# Targeting a prescribed minimum direct gap of GeC (P3m1) via the pressure

At which pressure does GeC (P3m1) attain a minimum direct gap of 3.089 eV (tolerance 0.010 eV)? This is addressed with PBEsol calculations performed in GPAW 26.7.0. Calculations are available only at the following settings: 0, 5, 10 and 20 GPa.

An initial run at 5 GPa gives 3.247 eV.

Since the value is too high and its dependence on the setting is unknown, a second point at 0 GPa is calculated: 3.090 eV. This lies within the tolerance, and the search ends.